Our task is to find the biaxial strain in the (001) plane at which NbNi3 (Pmmn) has a volume per atom of 12.07 Å³, within 0.02 Å³. We shall do this by running PBEsol calculations in VASP 6.6.1. Only the following settings are available for the runs: -0.75, 0, +0.75 and +1.5 %.

At −0.75 %, the first run comes out at 11.78 Å³.

So far the value is too low. Since stretching a crystal usually gives it more volume, the next setting to try is +0.75 %, which gives 11.98 Å³.

A straight line through the last two runs reaches the target at about +1.42 %. The nearest setting available is +1.5 %, which gives 12.08 Å³.

This is near enough to 12.07 Å³, so we stop after three runs.

Here, in order, is the full list of runs that we have just worked through.

```json
[
  {"strain (%)": -0.75, "volume per atom (Å³)": 11.78},
  {"strain (%)": 0.75, "volume per atom (Å³)": 11.98},
  {"strain (%)": 1.5, "volume per atom (Å³)": 12.08}
]
```